A crystal of specified formation energy from crystals of space group C2

Target: a formation energy of -0.7239 eV/atom within 0.1000 eV/atom, among 10 crystals of space group C2. Each candidate is calculated in turn with PBE in CP2K. Earlier calculations provide the mean nearest-neighbour distance of every candidate, listed below.

\begin{tabular}{lr}
\hline
candidate & mean nearest-neighbour distance (Å) \\
\hline
Ti3Si3S2O2 & 2.0406 \\
CdGe2SnO7 & 1.8453 \\
CdSnTeSe & 2.8902 \\
Si3TeO8 & 1.6595 \\
LaYNb2O8 & 1.9727 \\
Zr2SiGeO8 & 1.7407 \\
LaLuTa2O8 & 1.9694 \\
Sn3TeSeS & 2.8905 \\
Zn6TeSe3S2 & 2.4272 \\
LaScSi2O7 & 1.7478 \\
\hline
\end{tabular}

In earlier results for crystals of space group C2, the formation energy is mostly higher where the mean nearest-neighbour distance is larger. Candidates are chosen accordingly. Starting with LaScSi2O7 gives -3.1070 eV/atom. Since the value is too low, the search moves to a larger mean nearest-neighbour distance: CdSnTeSe (2.8902 Å), giving -0.3548 eV/atom. Too high. Next is Zn6TeSe3S2, whose mean nearest-neighbour distance is smaller at 2.4272 Å, giving -0.7258 eV/atom. The result is within the tolerance, and this crystal is the one sought.